## The strain normal to the plane of Zn2TeS (R3m) as a function of biaxial strain in the (0001) plane

For Zn2TeS (R3m), we want the biaxial strain in the (0001) plane at which its strain normal to the plane equals −0.9 % within 0.1 %. Runs with PBEsol in VASP settle this. Only the settings -1.6, -0.8, +0.8 and +1.6 % were available for the calculations.

Our first run is at +0.8 %, and it comes out at −0.5 %.
The value so far is too high. Since a crystal that is stretched in a plane usually gets thinner across it, the next setting should lie on the side that corrects this, so we try +1.6 %, which gives −1.0 %.
Since the result now agrees with the target within the tolerance, no further runs are needed.